### Which share of Ga replaced by In gives GaCuO2 (R-3m) the lattice parameter c we want

At what share of Ga replaced by In does the lattice parameter c of GaCuO2 (R-3m) come to 17.342 Å (within 0.009 Å)? To find out, we ran WC calculations in SIESTA 5.4.2. The available settings are 0, 33.3, 66.7 and 100 %, and no others can be run.

Our first run is at 33.3 %, with a result of 17.297 Å. That is too low, and from one run we cannot tell which way to go, so the second run is at 66.7 %. It gives 17.342 Å. This falls inside the tolerance, so the search is finished.